Using VASP 6.6.1 and mBJ, the band gap is calculated for candidates from a set of 11 crystals of space group P-1, one at a time, until a value within 0.10 eV of 2.60 eV is found. The crystal structures were relaxed beforehand with r2SCAN. The following table gives the mean atomic mass of every candidate, which is available in advance.

| candidate | mean atomic mass (u) |
|---|---|
| ZrSi2GeO8 | 29.00 |
| MnCuO2 | 37.62 |
| Zr7N4O8 | 43.29 |
| CaCd3C4O12 | 30.87 |
| Al2SiO5 | 20.26 |
| Zn2PHSe5 | 61.96 |
| Mg6ZnCdS8 | 36.26 |
| NaLiY2S4 | 42.00 |
| TiSi2GeO8 | 25.39 |
| Zn2PHO5 | 26.97 |
| Si2GeSnO8 | 31.29 |

Selection rule, valid for crystals of space group P-1: a higher mean atomic mass mostly indicates a smaller band gap, according to earlier results.

Starting with Zn2PHO5, the calculation yields a band gap of 5.89 eV. To lower the result, Zr7N4O8 is chosen, whose mean atomic mass is higher (43.29 u). Its value is 3.54 eV. Above target. Selecting a higher mean atomic mass: Zn2PHSe5, mean atomic mass 61.96 u, result 2.41 eV. The search ends here without a candidate. According to the rule that guided it and the values computed so far, the wanted crystal would have a mean atomic mass from 43.29 u to 61.96 u, and none of the candidates not yet computed lies in that interval. Of the crystals computed, Zn2PHSe5 came closest, at 2.41 eV.